This section looks for the biaxial strain in the (100) plane that brings the volume per atom of RuO4 (C2/c) to 15.62 Å³ within 0.03 Å³. Each run is a rev-vdW-DF2 calculation in VASP. The settings we are able to run are -1.5, -0.75, 0, +0.75 and +1.5 %, and no others.

The first setting is 0 %, which gives 15.30 Å³.

A value that is too low has to be corrected, and because stretching a crystal usually gives it more volume, the correction means going to +1.5 %. That run gives 15.63 Å³.

That falls within the tolerance, so the search is finished.

For the record, interpolation between runs gives about +1.455 % for exactly 15.62 Å³.